## Crystals that contain calcium: finding a match for a target formation energy

Goal: find, among 12 crystals that contain calcium, a crystal with a formation energy of −0.5314 eV/atom, within 0.1000 eV/atom. We run AM05 in SIESTA on one candidate at a time. Here's the mean atomic mass of each candidate, which we already know:

| candidate | structure | mean atomic mass (u) |
|---|---|---|
| Ca3SnS | Pm-3m | 54 |
| CaCu2S2 | I4/mmm | 46 |
| CaTl2Sn | P4/mmm | 142 |
| CaTiO3 | Amm2 | 27 |
| Ca2ZnTe3 | P6_322 | 88 |
| BaCaSn2O6 | P4/mmm | 51 |
| Ca3LaTa3O12 | R3m | 52 |
| Ca3In2 | P4/mbm | 70 |
| CaSnPb2 | P4/mmm | 143 |
| KCaZrBiO6 | F-43m | 48 |
| CaAl2Ga2 | P-3m1 | 47 |
| SrCaSn2O6 | P4/mmm | 46 |

In crystals that contain calcium, the trend from earlier results is that the formation energy is mostly higher where the mean atomic mass is higher. We'll let that guide the choice.

1. Starting with KCaZrBiO6, the result is −2.1993 eV/atom.
2. Since the result is below the target, we pick Ca2ZnTe3 with its higher mean atomic mass of 88 u. That gives −1.0560 eV/atom.
3. This is too low. A crystal with a higher mean atomic mass is next. This is CaTl2Sn, with a mean atomic mass of 142 u. It gives −0.3327 eV/atom.

If you put the results so far next to the rule that guided the search, the window for mean atomic mass is 88 u to 142 u. That's where the crystal we're after should be. The trouble is that none of the remaining candidates lands there. Our nearest result is for CaTl2Sn: −0.3327 eV/atom.